Among 13 sheets that contain selenium, one with an ionisation energy of 5.86 eV within 0.04 eV is searched for. Each candidate is calculated in turn with r2SCAN+D4 using VASP 6.6.1. All structures had been relaxed with PBE+D3(BJ) before the values were calculated. From previous calculations, the band gap is available for each candidate. These values are given below.

| candidate | form | band gap (eV) |
|---|---|---|
| In2SeS | 2 layers | 1.568 |
| InSe | single layer | 2.106 |
| As2Se3 | 2 layers | 0.910 |
| Bi2Sb4Te6Se3 | single layer | 0.970 |
| BiSbTeSe2 | single layer | 1.187 |
| Bi4Te5Se | 2 layers | 0.725 |
| MgIn2Se4 | single layer | 1.272 |
| Bi4Se5S | 2 layers | 0.750 |
| BiSb3Te4Se2 | single layer | 0.930 |
| Sb2Se3 | 3 layers | 0.950 |
| Bi2Se3 | 3 layers | 0.615 |
| BiSb3Te3Se3 | 2 layers | 0.154 |
| Al2SeS | turned 180°, Se over S | 2.133 |

In choosing among the candidates, use is made of the observation that, for sheets that contain selenium, a larger band gap mostly goes with a higher ionisation energy. In2SeS is calculated first, giving 6.21 eV. Too high. A smaller band gap is chosen next, that of Bi2Sb4Te6Se3 (0.970 eV), which yields 5.20 eV. The linear estimate based on the last two results is a band gap of 1.361 eV. MgIn2Se4, with 1.272 eV, is the closest candidate left, and 5.60 eV is obtained. The search is recorded as unsuccessful after three runs. The band gap of the wanted crystal should lie between 1.272 eV and 1.568 eV, as inferred from the results and the rule that guided the search. Among the untried candidates, none has a band gap in that range. Of the computed crystals, MgIn2Se4 came closest, at 5.60 eV.